Choosing the pressure for a target transverse speed of sound in AlIr (CsCl type)

The task is to find the pressure at which the transverse speed of sound of AlIr (CsCl type) reaches 2.620 km/s, within 0.010 km/s. We answer this with PBE calculations in Quantum ESPRESSO. The available settings are 0, 2.5, 5 and 10 GPa. Nothing in between can be computed.

Our starting point is 0 GPa, with a result of 2.595 km/s. The first run, at the outermost setting, gave a value that is too low. With that, the search can only move in one direction. Next comes 5 GPa, with a result of 2.696 km/s. The runs at 0 GPa and 5 GPa bracket the target. We go to 2.5 GPa, between them, and get 2.647 km/s. The search ends without a match. The results for 0 GPa and 2.5 GPa, which sit next to each other, bracket the target of 2.620 km/s, yet both miss it by more than the tolerance. 0 GPa is closer, at 2.595 km/s, and a linear estimate puts the target at about 1.2 GPa.